**Which of the crystals of space group I-4 that contain tellurium has the minimum direct gap I want?**

The question now is which of 9 crystals of space group I-4 that contain tellurium has a minimum direct gap of 1.90 eV, to within 0.10 eV. I calculate the minimum direct gap with r2SCAN in GPAW, one candidate at a time.

The following table gives the mean atomic mass of the candidates, which is known beforehand.

```
candidate   mean atomic mass (u)
Sr2WTeO8                   51.22
AlGaAg2Te4                102.86
In2HgTe4                  134.38
AlAgSnTe4                 109.14
Ba2WTeO8                   59.51
AlTlCdTe4                 122.02
ScAlCdTe4                  99.25
Ga2HgTe4                  121.49
Ca2WTeO8                   43.30
```

For crystals of space group I-4 that contain tellurium, I know from earlier results that the minimum direct gap mostly falls as the mean atomic mass rises. Where I need a smaller minimum direct gap, I pick a candidate whose mean atomic mass is higher.

I start with AlAgSnTe4, whose minimum direct gap comes out at 1.22 eV. The result is too low. The next candidate should have a lower mean atomic mass, so I take ScAlCdTe4, with 99.25 u, and obtain 1.86 eV. The crystal I was looking for is ScAlCdTe4, with 1.86 eV.